Among 14 crystals of space group Fm-3m that contain bismuth, one with a mean nearest-neighbour distance of 3.22 Å is wanted. Results within 0.05 Å count as a match. The mean nearest-neighbour distance comes from PBEsol calculations in VASP, done for one candidate after another. For all candidates, the mean atomic mass is already available. The following table lists it.

```
candidate,mean atomic mass (u)
TiCoBi2O6,62
La2ScBiO6,63
Ca2TiBiO6,43
NaBiF6,43
Rb2NbBiO6,57
Ba2TaBiSe6,114
ScBiH6,32
In3Bi,138
AlSn2BiO6,57
Ba2IrBiO6,77
Rb2CuBiCl6,66
TiSn2BiO6,59
ScPb2BiS6,86
Cs2CuBiBr6,102
```

Among crystals of space group Fm-3m that contain bismuth, a higher mean atomic mass mostly goes with a larger mean nearest-neighbour distance. This is known from earlier results. It helps us choose the next candidate.

I started with La2ScBiO6. The calculation gives 2.23 Å. This is too low. The next choice is In3Bi, which has a higher mean atomic mass of 138 u. Its result is 3.29 Å. The last two results define a straight line. On this line, the target lies at a mean atomic mass of about 133 u. The next candidate is Ba2TaBiSe6, with 114 u. It gives 2.80 Å. After three runs, no matching crystal was found. The search rule and the earlier results set the expected mean atomic mass between 114 u and 138 u. However, no untried candidate has a mean atomic mass in this interval. The nearest result belongs to In3Bi, with a value of 3.29 Å.